This search asks which share of Te replaced by Se gives B2TeC (single layer) a mean nearest-neighbour distance of 1.779 Å, with a tolerance of 0.003 Å. The answer comes from a series of calculations with PBEsol in GPAW. Only 0, 25, 50, 75 and 100 % are available as settings for the runs, and any answer must be chosen from among them.

We begin with a first run at 100 %, which gives 1.739 Å. Since the first run sat at the edge of the available settings and its value was too low, all remaining candidates lie on one side. Of these, 75 % comes next, and it gives 1.751 Å.

A straight line through the last two runs reaches the target at about 17 %. The nearest setting available is 25 %, and it gives 1.778 Å. This is close enough to 1.779 Å to count as a match, so no further runs are needed. In total we made three runs.